# A crystal with a set minimum direct gap, sought among crystals of space group R-3m that contain nitrogen

Target: a minimum direct gap of 5.6 eV, within 0.1 eV, among 11 crystals of space group R-3m that contain nitrogen. Each candidate is calculated in turn with SCAN in VASP 6.6.1. Relaxation of the structures was done earlier, with PBE, a different method. Each candidate's mean atomic mass is known from the start. The values are as follows.

```
candidate,mean atomic mass (u)
Sc5Al2N7,26.91
Sc4GaN5,31.96
ZnGeN2,41.51
Sc4AlN5,27.68
ScGaN2,35.67
Sc3AlN4,27.23
MgSiN2,20.10
Y4GaN5,49.54
ScInN2,46.95
MgGeN2,31.24
GaIn4N5,59.90
```

Previous results for crystals of space group R-3m that contain nitrogen indicate that a higher mean atomic mass mostly comes with a smaller minimum direct gap. Candidates were chosen with this in mind.

For MgGeN2, taken first, the minimum direct gap is 3.1 eV. Below target, so the next candidate has a lower mean atomic mass: MgSiN2 at 20.10 u, giving 5.6 eV. This crystal is the one sought, and the search ends.